Tuning the mean nearest-neighbour distance of WMo2Si6 (C222) by strain along [001] under uniaxial stress

Goal: a mean nearest-neighbour distance of 2.523 Å for WMo2Si6 (C222), within 0.002 Å, by choice of strain along [001] under uniaxial stress. The runs are done with PBEsol in Quantum ESPRESSO. The choice of settings is limited to -2.4, -1.6, -0.8 and 0 %.

The first run, at 0 %, gives 2.550 Å. It is known that stretching a crystal usually moves its atoms apart. The value so far is too high, so the next run uses -1.6 %, with a result of 2.523 Å. The result lies within the tolerance, and the target of 2.523 Å is met after two runs.